# Search for a target band gap among crystals of space group C2

This section looks for a band gap of 4.6 eV, to within 0.2 eV, among 9 crystals of space group C2. The band gap of each candidate is computed separately with PBEsol in VASP 6.6.1. For each candidate, the mean nearest-neighbour distance from earlier calculations is given in the table.

| candidate | mean nearest-neighbour distance (Å) |
|---|---|
| Lu4SO5 | 2.20 |
| Si2SeS3 | 2.17 |
| SiO2 | 1.62 |
| AlGaCu2Te2Se2 | 2.45 |
| ZnCdCu4Ge2Te8 | 2.57 |
| Lu2TaNbO8 | 1.95 |
| LaAlSi2O7 | 1.72 |
| CsLiMn3O6 | 1.98 |
| Li4YTaO6 | 2.04 |

Since earlier results for crystals of space group C2 mostly pair a larger mean nearest-neighbour distance with a smaller band gap, the candidates are chosen accordingly.

The search begins with CsLiMn3O6. Its band gap is 1.1 eV.

The result falls short of the target. The next candidate therefore has a smaller mean nearest-neighbour distance: SiO2 (1.62 Å), which gives 5.7 eV.

Joining the last two results by a straight line gives about 1.71 Å as the mean nearest-neighbour distance for the target. LaAlSi2O7, with 1.72 Å, is nearest among those left and gives 4.7 eV.

With a result inside the tolerance, this is the crystal sought, found after three runs.